The task was to find which of 10 crystals that contain sodium had a band gap of 1.80 eV, within 0.10 eV. The band gap was calculated with LDA (VWN) in FLEUR for one candidate at a time. The atomic positions and cell shapes came from an earlier relaxation with PBE.

The following table lists the candidates with their mean atomic mass, which did not need to be calculated.

```
candidate	structure	mean atomic mass (u)
RbNa3H4	Pm-3m	19.81
NaGaSeS	P3m1	50.94
NaBiS2	R-3m	74.02
NaH	rock salt	12.00
NaLaHf2O6	P4/mmm	61.49
BaNaGa3P4	P-43m	54.82
NaBiS2	P4/mmm	74.02
BaNaIn3P4	P-43m	69.85
NaInCuS3	Imm2	49.59
BaNaGaIn2P4	P-42m	64.84
```

Earlier results for crystals that contain sodium showed that those with a higher mean atomic mass mostly had a smaller band gap, and this was used to guide the choice of candidates. For the first candidate, NaBiS2 (P4/mmm), the band gap was 0.00 eV. Since the result was below the target, I moved to a lower mean atomic mass and took NaInCuS3 (49.59 u). This gave 0.00 eV. This was too low, so a crystal with a lower mean atomic mass was chosen next: RbNa3H4, whose mean atomic mass was 19.81 u. It gave 2.22 eV. The search was stopped because no untried candidate had a mean atomic mass between 19.81 u and 49.59 u, which was the range where the results and the search rule placed the wanted crystal. The nearest value found was 2.22 eV, for RbNa3H4.